At which biaxial strain in the (11-20) plane does the mean nearest-neighbour distance of KTiS2 (R-3m) come to 2.6689 Å, within 0.0030 Å? We determine this with MACE-MPA-0 in MACE. The available settings are -3, -1.5, 0, +1.5 and +3 %, and no others.

The first run, at 0 %, gives 2.6597 Å. The current result is too low. It is known that stretching a crystal usually moves its atoms apart. The search accordingly steps to +1.5 %, where the value becomes 2.6680 Å. With this value inside the tolerance, no further run is needed.